# A search among crystals of space group R3m that contain germanium for a given maximum zone-centre phonon frequency without LO shift

Which of 12 crystals of space group R3m that contain germanium has a maximum zone-centre phonon frequency without LO shift of 382.55 cm⁻¹, to within 10.00 cm⁻¹? To answer this, candidates are calculated one after another with MACE-MPA-0, using MACE 0.3.16. The table below gives the known mean atomic mass for every candidate.

| candidate | mean atomic mass (u) |
|---|---|
| CuGeBiSe | 106.03 |
| CuGeAsSe | 72.52 |
| Ti2Pt2SiGe | 97.77 |
| GePb5C4 | 115.67 |
| Si3Ge5C2 | 47.14 |
| SiGe3Sn6 | 95.82 |
| ZrCoSi2Ge2 | 58.60 |
| CuGeSbSe | 84.23 |
| MgGeN2 | 31.24 |
| SiGe6Sn3 | 82.00 |
| TiCoSi2Ge2 | 51.37 |
| Ge2SnPb | 117.79 |

Earlier results for crystals of space group R3m that contain germanium show that those with a higher mean atomic mass mostly have a lower maximum zone-centre phonon frequency without LO shift, and this guides the choice of candidates.

The search started from CuGeAsSe, for which the calculated maximum zone-centre phonon frequency without LO shift is 256.35 cm⁻¹. Since the value falls short of the target, the next candidate was chosen with a lower mean atomic mass. This is TiCoSi2Ge2, at 51.37 u, and the result was 384.83 cm⁻¹. This identifies the crystal sought, and no further candidates need to be examined.